This search runs through 13 crystals that contain arsenic, one HSE06@PBE calculation in GPAW at a time, until a band gap of 4.487 eV, within 0.050 eV, turns up. The structures come from an earlier relaxation with PBEsol.

The following table gives the known mean atomic mass of each candidate.

```
candidate             mean atomic mass (u)
Al4GaIn3As2P6 (Pm)                      54
Al4AsP3 (P-43m)                         34
AlInAsP (I2_12_12_1)                    62
Ga3SbAsP (Imm2)                         73
GaInAsP (Pmn2_1)                        73
K4HgAs2 (R-3m)                          72
Al3As2P (P3m1)                          44
RuAs2 (Pnnm)                            84
Al3AsP2 (Imm2)                          36
MgZnAs2O7 (C2)                          32
In2AsP (F-43m)                          84
Al5AsP4 (I-4)                           33
Al5InAs3P3 (Cm)                         47
```

The search draws on a trend in earlier results for crystals that contain arsenic. Those with a higher mean atomic mass mostly show a smaller band gap.

The first candidate is In2AsP, and its band gap comes out at 0.803 eV. The result falls short. The next candidate, MgZnAs2O7, has a lower mean atomic mass of 32 u and yields 4.500 eV. This crystal fits the target, and the search finishes after two runs.